Which of 13 crystals that contain germanium has a formation energy of -2.6741 eV/atom, within 0.1000 eV/atom? Runs with MACE-MPA-0 in MACE 0.3.16 test one candidate at a time.

The candidates and their mean nearest-neighbour distance, as known from earlier calculations, are as follows.

```
candidate              mean nearest-neighbour distance (Å)
GePb2C (Pmn2_1)                                     2.4120
SiGePbC (I2_12_12_1)                                2.1548
Pt2SiGe (P4mm)                                      2.4773
Ge4SN4O (Cm)                                        1.8637
GeSn4 (R-3m)                                        2.7399
Si2GeSnSe8 (P3)                                     2.3323
CaGe2PbO6 (P4/mmm)                                  2.0800
Ir8Si7Ge (Cm)                                       2.4242
GeAs3 (Im-3m)                                       2.7230
TiGe3O8 (Cmmm)                                      1.9108
CoNiGe2 (P2_1)                                      2.4133
Li4Zr2SiGeO10 (P-4m2)                               1.8531
Hf2TiGeO8 (Pmmm)                                    1.9810
```

Earlier data on crystals that contain germanium: mean nearest-neighbour distance and formation energy mostly rise together. So a larger mean nearest-neighbour distance points to a higher formation energy. This guides the selection.

Run 1 is for Ge4SN4O. It gives -0.3498 eV/atom.

This is too high. The next choice is Li4Zr2SiGeO10, whose mean nearest-neighbour distance is smaller, at 1.8531 Å. It gives -2.7039 eV/atom.

This is the crystal we were looking for. No further candidate is needed.